**Selecting from crystals that contain germanium by density**

Which of 12 crystals that contain germanium has a density of 6.51 g/cm³, within 0.10 g/cm³? We calculate the density one candidate at a time with PBE in GPAW.

For all candidates, the mean atomic mass is known in advance:

| candidate | structure | mean atomic mass (u) |
|---|---|---|
| SiGe4Pb3 | P-43m | 117.5 |
| NaGe | I4_1/acd | 47.8 |
| BaSiGe | R3m | 79.3 |
| Si4GeC3 | Pm | 27.6 |
| Si3Ge | Pm | 39.2 |
| CaGeO3 | Pnma | 32.1 |
| ZrTiGe4O12 | C2 | 34.5 |
| Ge2SnTe2Se | Cm | 99.7 |
| GeSnTe2 | Imma | 111.6 |
| NaAgGeS3 | P2_1 | 49.9 |
| GeC2O6 | C222 | 21.4 |
| Co2SiGe | P2_1/m | 54.6 |

Among crystals that contain germanium, a higher mean atomic mass has mostly gone with a higher density in earlier results. We use this to pick candidates.

The first result, for BaSiGe, is 4.53 g/cm³. The result is below the target. Next is SiGe4Pb3, with a higher mean atomic mass of 117.5 u, giving 6.51 g/cm³. The search ends here, since this crystal is the one that matches 6.51 g/cm³.